One at a time, 14 crystals of three elements are calculated with PBEsol in VASP until one has a refractive index of 1.76, within 0.07.

Earlier calculations supply the following values of band gap:

| candidate | structure | band gap (eV) |
|---|---|---|
| SrMgF4 | P4/nmm | 5.840 |
| LiBrO3 | R3m | 3.563 |
| MgBe2As2 | P-3m1 | 0.334 |
| GaBN2 | P-4m2 | 3.014 |
| RbLuTe2 | R-3m | 1.161 |
| LiGaC | half-Heusler | 0.932 |
| ZrCoP | half-Heusler | 1.293 |
| Mg3ZnF8 | Immm | 5.356 |
| RbYS2 | R-3m | 2.152 |
| CsLaS2 | R-3m | 2.341 |
| Ca2Cl3F | Pn-3m | 5.076 |
| NaAgCl2 | Pmmn | 2.058 |
| LiBO2 | P2_1/c | 5.519 |
| LiSbF6 | R-3 | 5.008 |

In earlier results for crystals of three elements, band gap and refractive index mostly move in opposite directions, a larger band gap coming with lower values of refractive index. The next candidate is chosen accordingly. The search starts with ZrCoP: 4.18. This is more than the target, which points toward a larger band gap. LiBO2, with 5.519 eV, gives 1.63. Linear estimate from the last two results: a band gap of about 5.304 eV. Next is Mg3ZnF8, nearest at 5.356 eV, giving 1.46. Mg3ZnF8 does not follow the rule of thumb: its result is further from the target. Other factors besides the band gap play a part, and the search continues. With the result too low, LiSbF6 is chosen next for its smaller band gap of 5.008 eV. It gives 1.44. Against the rule of thumb, LiSbF6 moved the result away from the target. The band gap alone does not decide, and the search continues. Since the value is too low, the next candidate should have a smaller band gap. We choose GaBN2 (3.014 eV), which gives 2.34. This is above the target. A candidate with a larger band gap should help, and LiBrO3 has one, at 3.563 eV. Its result is 1.70. This crystal is the one looked for, found after six runs.